For 13 crystals of four elements, the question is which one has a band gap of 0.750 eV within 0.100 eV. Runs use PBE+D3 with GPAW 26.7.0, one crystal at a time. The geometries were relaxed with PBE prior to these calculations.

The mean atomic mass is already known for each candidate:

| candidate | mean atomic mass (u) |
|---|---|
| ZnGa4CdO8 (C2/m) | 41.76 |
| LiH2ClO (Cmcm) | 12.08 |
| Al2GaBSb4 (Pm) | 77.69 |
| AlInCu2S4 (I-4) | 49.64 |
| KNaTe2H2 (Pm) | 53.22 |
| Mg2SiGeO6 (Cm) | 24.53 |
| Ag6AsNO8 (P23) | 54.01 |
| AlGaSbAs (R3m) | 73.35 |
| Zn2Be2SeS3 (P3m1) | 40.49 |
| Ba3Cu3SiGe2 (R32) | 86.22 |
| ZnCd2HgTe4 (I-4) | 125.15 |
| GaInAsN (P3m1) | 68.37 |
| Zn2HgSn3P6 (P-4m2) | 72.78 |

In earlier results for crystals of four elements, those whose mean atomic mass is higher mostly have a smaller band gap. The selection follows this rule, restricted to crystals of four elements.

1. The search begins with AlGaSbAs, whose band gap comes out at 0.000 eV.
2. Below target, so a lower mean atomic mass is needed. Ag6AsNO8, at 54.01 u, gives 0.000 eV.
3. This is too low, so a crystal with a lower mean atomic mass is next: Zn2Be2SeS3, with 40.49 u. It gives 2.029 eV.
4. By linear estimate from the last two results, the target lies near a mean atomic mass of 49.01 u. The closest remaining candidate, AlInCu2S4 at 49.64 u, gives 0.684 eV.

This crystal is the one that was looked for. No further candidates are checked.